Which of 12 silicon-doped crystals has a substitution energy of 0.722 eV, within 0.100 eV? The substitution energy is calculated for one candidate at a time with PBE in CP2K.

The change in volume per atom of every candidate is known from earlier calculations and listed below.

```
candidate	crystal structure	defect	change in volume (%)
Al2SbP	R3m	Si-doped, cell of 28 atoms	-2.240
Ge	Ia-3	Si-doped, cell of 32 atoms	-0.630
RuAs2	Pnnm	Si-doped, cell of 24 atoms	-0.421
Na3AsS4	I-43m	Si-doped, cell of 32 atoms	-1.182
ScAlGa2N4	P-42m	Si-doped, cell of 32 atoms	-0.632
Lu4P2S3	P-6m2	Si-doped, cell of 27 atoms	1.228
PbF2	fluorite	Si-doped, cell of 24 atoms	4.196
Ge2Sn	P3m1	Si-doped, cell of 24 atoms	-0.611
Cs2AgBiCl6	Fm-3m	Si-doped, cell of 40 atoms	-2.393
YPtBi	half-Heusler	Si-doped, cell of 24 atoms	-1.792
Y2PCl3	P4/mmm	Si-doped, cell of 24 atoms	1.287
Cu3SbSe4	I-42m	Si-doped, cell of 32 atoms	-2.715
```

In earlier results on silicon-doped crystals, the substitution energy was mostly higher for those with a larger change in volume per atom. This trend guides the choice.

We begin with Si-doped Ge2Sn. Its substitution energy comes out as 0.217 eV. Since the value falls short of the target, we pick Si-doped Lu4P2S3, with a larger change in volume per atom of 1.228 %. Its result is 1.656 eV. By a linear estimate, the target corresponds to a change in volume per atom of about 0.034 %. The next candidate is Si-doped RuAs2, nearest at -0.421 %, which gives 0.699 eV. With this result, the crystal fits the target of 0.722 eV, and no further candidates are needed. The search took three runs.